The question is this. At what biaxial strain in the (0001) plane does the volume per atom of Al3Cu4Ag3 (P3m1) reach 14.6 Å³, within 0.1 Å³? We answer it with PBEsol calculations in VASP 6.6.1. Runs are only possible at 0, +1.5, +3 and +4.5 %.

To begin, we take 0 %. This yields 14.2 Å³. The current value is too low. It is known that stretching a crystal usually gives it more volume. This points towards +3 %, which gives 14.7 Å³. This meets the target of 14.6 Å³. We stop here. For a more precise answer, interpolate between the runs. Exactly 14.6 Å³ corresponds to about +2.40 %.